Our question concerns TiSnS4 (P-3m1): what biaxial strain in the (0001) plane brings its volume per atom to 21.531 Å³, give or take 0.040 Å³? To find out, we run PET-MAD-S 1.6+D3(BJ) calculations in UPET 0.3.1. The calculations in this exercise can only be run at the following settings: 0, +0.8, +1.6 and +2.4 %.

At 0 %, where we start, the calculation gives 21.064 Å³. Our current result is too low, and we know that stretching a crystal usually gives it more volume. This tells us which side of the range to search, and the next run, with +1.6 %, gives 21.546 Å³.

This result is within the tolerance, which completes the search. For an exact value of 21.531 Å³, interpolation between the runs gives a setting of about +1.550 %.